For BaAlSi (P-6m2), the biaxial strain in the (0001) plane is varied until the mean nearest-neighbour distance is within 0.0010 Å of 2.8273 Å. The runs use r2SCAN in VASP 6.6.1. Only the following settings can be computed: -1.5, -1, -0.5 and 0 %.

The search begins at 0 %, which gives 2.8557 Å. So far the result is too high. It is known that stretching a crystal usually moves its atoms apart. This points to -0.5 % as the next setting, and it gives 2.8462 Å. The last two runs define a straight line that meets the target at about -1.49 %. Running at the nearest available setting, -1.5 %, gives 2.8271 Å. The result lies close enough to the target of 2.8273 Å, so no further run is needed.